## LiCo3O6 (C2/m): biaxial strain in the (001) plane required for a given mean nearest-neighbour distance

The biaxial strain in the (001) plane is sought at which LiCo3O6 (C2/m) has a mean nearest-neighbour distance of 1.9086 Å (tolerance 0.0010 Å). Runs are done with vdW-DF-C09 in SIESTA. The available settings are limited to -2, -1, 0, +1 and +2 %, and no runs are possible in between.

The first run, at -1 %, gives 1.8891 Å.

Status: the value is too low. It is known that stretching a crystal usually moves its atoms apart. Setting 0 % lies on the side this indicates, and its result is 1.8948 Å.

A straight line through the two latest points meets the target near +2.4 %, so +2 % is chosen. Result: 1.9083 Å.

The search ends here, since the result is close enough to the target. Total: three runs.